At what pressure is the lattice parameter c of Co2Ni6Si3Ge (P3m1) equal to 9.63 Å, within 0.01 Å? PBEsol calculations in VASP give the answer. The available settings are 0, 5, 10 and 15 GPa, and no others can be run.

The first run, at 5 GPa, gives 9.77 Å. The current value is too high. It is known that pressure usually shortens the lattice parameters. This points to 10 GPa, and the run there gives 9.69 Å. A straight line through the two latest runs points to about 13.7 GPa. The run at 15 GPa, closest to it, gives 9.63 Å. Close enough to the target. Search finished after three runs.